It is asked which of 12 point defects in crystals that contain carbon has a defect formation energy of 1.506 eV, within 0.200 eV. The defect formation energy is calculated with SevenNet-l3i5+D3(BJ) in SevenNet 0.13.0 for one candidate at a time. The outward shift of the neighbours of each candidate is known from earlier calculations and is listed in the table below.

```
candidate  crystal structure                                                                                          defect  mean outward shift of neighbours (Å)
Si5SnC6                 P31m                                                       C vacancy (site 2 of 3), cell of 35 atoms                                 -0.03
ZrSnC2                  P3m1                                                       C vacancy (site 4 of 8), cell of 47 atoms                                  0.01
Si4SnC5                  I-4                                                                    Si vacancy, cell of 29 atoms                                  0.16
HfSiC2                Cmc2_1  C vacancy (next to 3 Hf and 1 Si), +1.5% biaxial strain in the (10-10) plane, cell of 31 atoms                                 -0.15
Al2CS                     Cm           Al vacancy (3-fold site), −1.6% biaxial strain in the (11-20) plane, cell of 31 atoms                                  0.67
KCaCO3F                P-6m2                                                                     O vacancy, cell of 27 atoms                                 -0.21
Si6GeC5                 P31m                                                Ge-on-C antisite (site 1 of 2), cell of 36 atoms                                  0.36
SrC2                  I4/mmm                                                                     C vacancy, cell of 23 atoms                                 -0.60
Ti2Si3C5                 R3m                                                      Ti vacancy (site 1 of 2), cell of 39 atoms                                  0.05
Be3CS                   P3m1            Be vacancy (6-fold site), −1.2% biaxial strain in the (0001) plane, cell of 34 atoms                                 -0.02
Si3SnC4                 P3m1                                                                    Sn vacancy, cell of 31 atoms                                 -0.01
SiC                   P6_3mc            Si vacancy (site 1 of 2), −1.5% biaxial strain in the (0001) plane, cell of 31 atoms                                  0.19
```

Among point defects in crystals that contain carbon, earlier results indicate that the defect formation energy is mostly higher where the outward shift of the neighbours is larger. The candidates are selected with this in mind. The search begins with the Al vacancy in Al2CS, and its defect formation energy is found to be 6.669 eV. To lower the result, a crystal with a smaller outward shift of the neighbours is required, and the Be vacancy in Be3CS, with -0.02 Å, is selected. It gives 1.127 eV. If the last two results are joined by a straight line, the target corresponds to an outward shift of the neighbours of about 0.03 Å. Among the remaining crystals, the C vacancy in ZrSnC2, at 0.01 Å, lies nearest. It yields 1.377 eV. This crystal is therefore the one that was sought, and the search ends.